Finding the share of Si replaced by Ge at which ZrHfCo4Si4 (Cmmm) reaches a target lattice parameter c

At which share of Si replaced by Ge does the lattice parameter c of ZrHfCo4Si4 (Cmmm) reach 5.2651 Å, within 0.0050 Å? This question is answered by calculations with PBEsol in VASP. Calculations can be carried out only at the following settings: 0, 25, 50, 75 and 100 %.

The run at 0 % serves as a starting point and gives 5.2284 Å. An extreme setting was tried first. Its result falls short of the target, which leaves settings on one side only. Next: 50 %, with 5.2793 Å. According to a straight line through the last two points, the target lies at roughly 36 %. At 25 %, the nearest available setting, the value is 5.2546 Å. Since 25 % and 50 % are neighbouring settings whose results bracket the target of 5.2651 Å, and neither result is within the tolerance, no available setting satisfies the condition. The nearest result is 5.2546 Å, obtained with 25 %. By linear interpolation the target corresponds to about 36 %.